**Search among crystals that contain silicon for a target formation energy**

The formation energy is calculated with PBEsol in GPAW for one candidate at a time, until one of 12 crystals that contain silicon gives −2.992 eV/atom within 0.080 eV/atom.

Known values of the mean atomic mass for all candidates are as follows.

| candidate | structure | mean atomic mass (u) |
|---|---|---|
| SiGe2SnO8 | Imm2 | 35.0 |
| LaNi2Si | R-3m | 71.1 |
| WMoSi3Ge | Cm | 72.8 |
| ScVSiGe | Pmc2_1 | 49.2 |
| VW3Si8 | C2/m | 68.9 |
| CdCu2SiO4 | Pmn2_1 | 41.4 |
| TaPtSi | half-Heusler | 134.7 |
| VWSi | half-Heusler | 87.6 |
| Zr2TaNbSi4 | Pmmm | 71.1 |
| Si5Ge7 | Cm | 54.1 |
| BaCaCu2Si2 | Pmm2 | 60.1 |
| ZrSiO4 | I4_1md | 30.6 |

Among crystals that contain silicon, a higher mean atomic mass has mostly been found together with a higher formation energy in earlier calculations, and the search is guided accordingly. The first candidate is SiGe2SnO8, with a formation energy of −1.936 eV/atom. Too high. A lower mean atomic mass is chosen next, that of ZrSiO4 (30.6 u), which yields −2.940 eV/atom. With two runs made in total, this crystal is identified as the one sought.